## Matching a desired band gap across crystals with the rock-salt structure

To find a crystal among 15 crystals with the rock-salt structure with a band gap of 10.18 eV (within 0.30 eV), candidates were calculated one after another at the HSE06 level using the unnamed plane-wave code. The crystal structures used in these calculations had previously been relaxed at the r2SCAN level. Each candidate's mean atomic mass, known in advance, is listed below.

```
candidate	mean atomic mass (u)
InAs	94.87
InN	64.41
MgTe	75.95
BAs	42.87
BaO	76.66
ZnTe	96.49
MgO	20.15
ZnS	48.72
InSb	118.29
SrO	51.81
HgSe	139.78
BeO	12.51
ZnO	40.69
MgSe	51.64
CaO	28.04
```

For crystals with the rock-salt structure, earlier results indicate that the band gap is mostly smaller where the mean atomic mass is higher. We use this to guide the choice. We began with SrO, whose band gap comes out as 4.79 eV. With the result below the target, we turned to BeO, whose mean atomic mass of 12.51 u is lower, and found 10.30 eV. Since this lies within the tolerance, this crystal is the one that was looked for, and two runs were needed in all.